## Finding a target minimum direct gap among crystals of space group Cm

Among 9 crystals of space group Cm, which one has a minimum direct gap of 4.1 eV, within 0.1 eV? I find out with LDA calculations in VASP, one crystal at a time. The mean atomic mass of each candidate is already known and listed below.

| candidate | mean atomic mass (u) |
|---|---|
| Al2Cd3SiO8 | 39 |
| GaInSe3 | 84 |
| SiGe7 | 67 |
| Zn2CdHg2Te5 | 128 |
| ScGa2PO7 | 30 |
| GaInTe3 | 113 |
| ZnCd3S4 | 66 |
| AlIn2As2P | 73 |
| GaInS3 | 56 |

For crystals of space group Cm, a higher mean atomic mass has mostly gone with a smaller minimum direct gap in earlier results, and this guides my choice.

I start with GaInTe3. The calculation gives 0.4 eV.

Since the value is too low, I move to ScGa2PO7, whose mean atomic mass is lower at 30 u. The result is 4.1 eV.

This is the crystal I was after, which ends the search.